Finding the strain along [0001] under uniaxial stress that gives HfS2 (CdI2 type) a chosen volume per atom

For HfS2 (CdI2 type), we look for the strain along [0001] under uniaxial stress at which the volume per atom equals 21.77 Å³ within 0.04 Å³. Each run uses rev-vdW-DF2 in VASP. The setting must come from the list -2, -1, 0, +1 and +2 %, as these are the only values at which a run is possible.

The search opens with a run at +1 %. It yields 22.15 Å³. So far the value is too high. Given that stretching a crystal usually gives it more volume, the search turns to 0 %, where the calculation yields 21.95 Å³. The last two runs, joined by a straight line, point to roughly -0.9 %. We choose -1 %, the nearest available setting, and find 21.76 Å³. With this value inside the tolerance, the search stops. It takes three runs in all.